At which biaxial strain in the (111) plane does the maximum zone-centre phonon frequency without LO shift of SiO2 (Fd-3m) come to 1188 cm⁻¹, to within 2 cm⁻¹? We answer this question with PBEsol calculations in VASP. Calculations are available only at the following settings: -1, -0.5, 0, +0.5 and +1 %.

A first calculation at -1 % gives a value of 1213 cm⁻¹. The first run was made at the extreme setting, and the value obtained is too high. Only settings on one side remain, so -0.5 % is taken next. It gives 1201 cm⁻¹. A linear estimate from the last two results places the target near +0.04 %. We therefore run at 0 %, the nearest setting available, and obtain 1189 cm⁻¹. This agrees with the target within the tolerance, and the search concludes.